This entry identifies which of 13 crystals of three elements has a maximum zone-centre phonon frequency without LO shift of 584.57 cm⁻¹, within 20.00 cm⁻¹. It calculates the maximum zone-centre phonon frequency without LO shift for one candidate at a time with MACE-MPA-0 in MACE.

For each candidate, the mean nearest-neighbour distance is already known from earlier calculations:

<table>
<tr><th>candidate</th><th>mean nearest-neighbour distance (Å)</th></tr>
<tr><td>BeCu3O4 (Cm)</td><td>1.799</td></tr>
<tr><td>AlSbP2 (Cm)</td><td>2.427</td></tr>
<tr><td>InHgO2 (P6_3/mmc)</td><td>2.251</td></tr>
<tr><td>ZnHg2S3 (P3m1)</td><td>2.472</td></tr>
<tr><td>Cs6I4O (R-3c)</td><td>3.280</td></tr>
<tr><td>Zr3HfS8 (P-43m)</td><td>2.537</td></tr>
<tr><td>Sc5In2N7 (R-3m)</td><td>2.274</td></tr>
<tr><td>NbGaSi2 (P2_1)</td><td>2.609</td></tr>
<tr><td>Co4NiRu5 (P4/mmm)</td><td>2.538</td></tr>
<tr><td>RuMoN2 (P4/mmm)</td><td>2.118</td></tr>
<tr><td>Ti3Al8Mo (Amm2)</td><td>2.697</td></tr>
<tr><td>AlNi3C (Pm-3m)</td><td>2.039</td></tr>
<tr><td>Ni3Pd3Sb2 (I-4m2)</td><td>2.683</td></tr>
</table>

In earlier results for crystals of three elements, the maximum zone-centre phonon frequency without LO shift is mostly lower when the mean nearest-neighbour distance is larger. The candidates are chosen with this in mind.

1. The first candidate is Cs6I4O. Its maximum zone-centre phonon frequency without LO shift is 191.08 cm⁻¹.
2. That is too low, so the next candidate has a smaller mean nearest-neighbour distance: Sc5In2N7, with a mean nearest-neighbour distance of 2.274 Å. It gives 588.80 cm⁻¹.

With this match, the search concludes after two runs.